### A target ionisation energy among films that contain gallium

We search 12 films that contain gallium for an ionisation energy of 4.7 eV within 0.1 eV, calculating each candidate separately with LDA in Quantum ESPRESSO 7.5. The crystal structures come from an earlier relaxation with PBE.

The table below shows the band gap of each candidate, as found in earlier calculations.

| candidate | crystal structure | film | band gap (eV) |
|---|---|---|---|
| Ga2O3(0001) | R-3c | 4.5 Å | 2.195 |
| GaInSb2(11-20) | P3m1 | 9.1 Å | 0.873 |
| GaInAsP(11-20) | R3m | 8.3 Å | 1.050 |
| GaAlN2(11-20) | P3m1 | 9.5 Å | 2.212 |
| GaPO4(100) | I-4 | 10.0 Å | 3.011 |
| Sc2GaN3(10-10) | P-3m1 | 10.9 Å | 1.021 |
| GaAlP2(11-20) | P3m1 | 9.7 Å | 1.544 |
| AgGaS2(110) | I-42d | 8.2 Å | 1.455 |
| AlGaInAs3(11-20) | P3m1 | 10.4 Å | 0.836 |
| GaInN2(110) | I-42d | 6.8 Å | 0.774 |
| Al2GaP2N(100) | I-4m2 | 7.3 Å | 0.767 |
| GaIn2Sb3(100) | I-4m2 | 9.2 Å | 0.400 |

The search draws on a trend from earlier results: films that contain gallium with a larger band gap mostly have a higher ionisation energy.

The search begins with Ga2O3(0001), which gives 6.6 eV. Too high, so we choose GaInSb2(11-20), whose band gap is smaller at 0.873 eV. Its result is 5.0 eV. A linear estimate through the last two results gives a band gap of about 0.625 eV for the target. Al2GaP2N(100), at 0.767 eV, comes closest among those left and yields 5.2 eV. The rule of thumb fails for Al2GaP2N(100), whose result moves away from the target. Other factors besides the band gap matter. To bring the value down, the next candidate is GaIn2Sb3(100), with a smaller band gap of 0.400 eV. It gives 4.7 eV. This is the crystal the search looks for, so the search stops.